A target lattice parameter c of 12.123 Å, with a tolerance of 0.040 Å, is set for Ga4Sb3P (Amm2). The required share of Ga replaced by In is located by calculations with MACE-MPA-0 in MACE. Runs are possible only at the following settings: 0, 25, 50, 75 and 100 %.

The first run, at 75 %, gives 12.789 Å.

The value lies above the target. To establish the direction, a further run is made at 25 %, which gives 12.361 Å.

The change was in the right direction but too small. A further step to 0 % is made and gives 12.132 Å.

The tolerance is met, and the search is concluded after three runs.

The runs described above are collected in the following table in chronological order.

```
share replaced (%)   c (Å)
75                  12.789
25                  12.361
0                   12.132
```